The task: find the strain along [010] under uniaxial stress at which HfTiSi2 (P2_1/m) has a volume per atom of 16.112 Å³, to within 0.010 Å³. We compute with PBE in CP2K. Runs are possible at -1, 0, +1 and +2 %, and at no other setting.

At 0 %, the first calculation yields 16.082 Å³. We know that stretching a crystal usually gives it more volume. With the current value too low, this points to +2 %, which yields 16.218 Å³. The target lies between the results at 0 % and +2 %, so we run at +1 %, between them. It gives 16.148 Å³. Neither 0 % nor +1 % gives a result within the tolerance, although the target 16.112 Å³ lies between them and no setting exists in between. The best available choice is 0 %, with 16.082 Å³. A linear estimate puts the target near +0.5 %.